Finding the biaxial strain in the (100) plane that gives ZnHgTeSe (Pmm2) the required density

We want the biaxial strain in the (100) plane at which ZnHgTeSe (Pmm2) has a density of 6.447 g/cm³, to within 0.008 g/cm³. The runs below use PBE in CP2K. Only the settings -1, -0.5, 0, +0.5 and +1 % can be used here, so any value in between has to be judged from these runs.

The first run, at 0 %, gives 6.490 g/cm³. At this point the result is too high. It is known that stretching a crystal usually lowers its density. Following that, the next run uses +0.5 %, and the value there is 6.452 g/cm³. That result is close enough to the target, and the search ends.